The target is an effective electron mass of 0.57 mₑ for WMoO6 (P2_1/m), within 0.01 mₑ. The setting to vary is the strain along [010] under uniaxial stress. Each run uses rev-vdW-DF2 in VASP. We can run the calculation at -2.4, -1.6, -0.8 and 0 % only.

Start at 0 %. The result is 0.51 mₑ.
Run one used an end setting and came out too low. That leaves settings on one side only. Next is -1.6 %, which gives 0.57 mₑ.
The search ends here. At -1.6 %, the value is 0.57 mₑ, within the tolerance.